# Looking through crystals of space group I4/m for the right formation energy

The search ran over 12 crystals of space group I4/m, looking for a formation energy of 0.42 eV/atom within 0.10 eV/atom. Candidates were calculated one after another with r2SCAN in GPAW. The mean atomic mass of every candidate was already known and was listed as follows.

\begin{tabular}{lr}
\hline
candidate & mean atomic mass (u) \\
\hline
Sr2ZrRuO6 & 46.4 \\
AlCu4 & 56.2 \\
ZrTi4N5 & 35.3 \\
YIn4N5 & 61.8 \\
Y4HfN5 & 60.4 \\
AlPd4 & 90.5 \\
Sc4InN5 & 36.5 \\
Ag4Mo & 105.5 \\
ZrSnPb2O6 & 72.0 \\
CsNa2ScF6 & 33.8 \\
Ti4NbN5 & 35.4 \\
AlNi4 & 52.4 \\
\hline
\end{tabular}

We relied on a trend from earlier results for crystals of space group I4/m: a higher mean atomic mass mostly came with a higher formation energy.

1. The first candidate was ZrTi4N5, and its formation energy came out as −1.89 eV/atom.
2. The value was too low. Next came ZrSnPb2O6, a crystal with a higher mean atomic mass (72.0 u), and it gave −2.16 eV/atom.
3. This time the rule of thumb failed. ZrSnPb2O6 took us further from the target, so the mean atomic mass was not all that counted. We kept going. Since the result was below the target, we moved to a higher mean atomic mass and took Ag4Mo (105.5 u), which gave 0.46 eV/atom.

So this was the crystal we had been looking for.